Determination of the thickness of a film with (11-20) faces at which AlIn2Sb2As (P3m1) attains a target ionisation energy

The aim was to find the thickness of a film with (11-20) faces at which the ionisation energy of AlIn2Sb2As (P3m1) reached 4.87 eV within 0.01 eV. This was determined from PBEsol calculations in VASP 6.6.1. The grid of settings comprised 4.4, 6.6, 8.9 and 11.1 Å only.

The first run, at 8.9 Å, gave 4.84 eV. The result fell short of the target. With only one point available, the direction of change was unknown, and a further run at 6.6 Å gave 4.87 eV. With this result inside the tolerance, the search ended.